### Finding the biaxial strain in the (0001) plane that gives Si (P6_3/mmc) a target minimum optical phonon frequency

Target: a minimum optical phonon frequency of 156.33 cm⁻¹ for Si (P6_3/mmc), within 0.90 cm⁻¹. Setting varied: biaxial strain in the (0001) plane. Each run is calculated with MACE-MPA-0 in MACE. The set of permitted settings is limited to 0, +1.5, +3 and +4.5 %.

Starting at 0 %, the run returns 137.02 cm⁻¹.

Only settings on one side of the first run remain, since that run sat at the end of the range and fell below the target. Running +1.5 % gives 142.97 cm⁻¹.

From the last two runs, a linear estimate places the target at about +4.9 %. At +4.5 %, the nearest setting available, the result is 155.77 cm⁻¹.

The search ends at +4.5 %, where the result of 155.77 cm⁻¹ is within the tolerance.